### Adjusting share of Se replaced by Te to reach a target density for PdSe2 (Pa-3)

The aim here is to find the share of Se replaced by Te for which PdSe2 (Pa-3) has a density of 7.899 g/cm³, to within 0.030 g/cm³. Calculations were carried out with MACE at the MACE-MPA-0 level. Runs are available at 0, 25, 50, 87.5 and 100 % and at no other settings.

A calculation at 0 % gives a value of 7.168 g/cm³. Since the first run was made at an extreme setting and the value obtained was too low, the remaining settings all lie on one side. Of these, 25 % is the next, and it gives 7.394 g/cm³. A linear estimate based on the last two points places the target near 81 %. We therefore ran at 87.5 %, the closest setting available, and obtained 7.905 g/cm³. This meets the target within the tolerance, and the search is therefore complete.

The runs discussed in this section are tabulated below in order of execution.

```
share replaced (%)  density (g/cm³)
0                             7.168
25                            7.394
87.5                          7.905
```